For GaAlP2 (P-4m2), the band gap should reach 1.79 eV, within 0.01 eV. The thickness of a film with (100) faces needed is found with HSE06@PBE in GPAW. The crystal structures come from an earlier relaxation with PBE. The choice is limited to 5.8, 9.7, 13.6 and 17.5 Å, since runs are possible only there.

The first result, at 5.8 Å, is 1.19 eV.

Too low at the end of the range: the first run leaves only one side to search. Running 9.7 Å next gives 1.77 eV.

The target is still further on, so 13.6 Å comes next. It gives 1.79 eV.

At 13.6 Å, with 1.79 eV, the target of 1.79 eV is met after three runs.